## Biaxial strain in the (100) plane needed for a chosen volume per atom in AgMo (Cmmm)

Which biaxial strain in the (100) plane brings the volume per atom of AgMo (Cmmm) to 16.56 Å³? We accept results within 0.01 Å³. Each run is done with VASP at the PBE level. The list of possible settings is fixed: -2, -1, 0, +1 and +2 %. Runs at other settings are not possible.

The first run, at +1 %, gives 16.50 Å³. The last result is too low. The relevant physics is that stretching a crystal usually gives it more volume. +2 % lies on the side this suggests. Its result is 16.56 Å³. This matches 16.56 Å³ within the tolerance. No further runs are needed.